We search 13 crystals that contain boron for a band gap of 2.03 eV, allowing 0.10 eV. One candidate at a time is calculated with LDA in SIESTA. Before these calculations, all structures were relaxed with a different method, r2SCAN+rVV10.

Each candidate comes with its mean atomic mass, which is already known:

| candidate | mean atomic mass (u) |
|---|---|
| InB2Sb3 (Fmm2) | 83.62 |
| B6AsN5 (R32) | 17.48 |
| ScBN2 (P-3m1) | 20.95 |
| InB2As3 (Fmm2) | 60.20 |
| In3B3P2N4 (P3m1) | 41.24 |
| BN (P-6m2) | 12.41 |
| InBN2 (Aem2) | 38.41 |
| GaBN2 (Aem2) | 27.14 |
| ScBN2 (Pmma) | 20.95 |
| AlBN2 (P-3m1) | 16.45 |
| GaBSbN (P3m1) | 54.08 |
| GaBN2 (Pmma) | 27.14 |
| InBPN (Amm2) | 42.65 |

Among crystals that contain boron, a higher mean atomic mass mostly goes with a smaller band gap, as earlier results show. The search uses this to pick candidates.

We start with B6AsN5 and obtain 1.45 eV. The result is too low. With a lower mean atomic mass of 12.41 u, BN is next and gives 4.18 eV. Joining the last two results by a straight line gives a mean atomic mass of about 16.40 u. Among those left, AlBN2, at 16.45 u, is nearest. Its result is 2.02 eV. The match is within the tolerance, so the search over crystals is complete.